The task is to find the strain along [111] under uniaxial stress at which AlAs (zinc blende) has a volume per atom of 22.72 Å³, within 0.02 Å³, using PBEsol calculations in GPAW. Here the choice is restricted: a run can be set up at -3, -2, -1 and 0 %, but nowhere else.

The first run, at 0 %, gives 22.97 Å³. It is well established that stretching a crystal usually gives it more volume. Given that the current value is too high, -2 % is the natural next choice, and it yields 22.71 Å³. That is within the tolerance, so the search ends after two runs. Interpolated between the calculated points, the setting for exactly 22.72 Å³ comes to about -1.92 %.